The aim was to find the pressure at which the lattice parameter a of InBiS2 (P-6m2) reached 3.6671 Å, within 0.0100 Å. Calculations with PBEsol in the unnamed plane-wave code were used. Runs were possible only at 0, 1.5, 3 and 6 GPa.

The first run, at 0 GPa, gave 3.8242 Å.

The value so far was too high. Since pressure usually shortens the lattice parameters, the next run used 3 GPa, which gave 3.6731 Å.

That met the target of 3.6671 Å within the tolerance, which closed the search.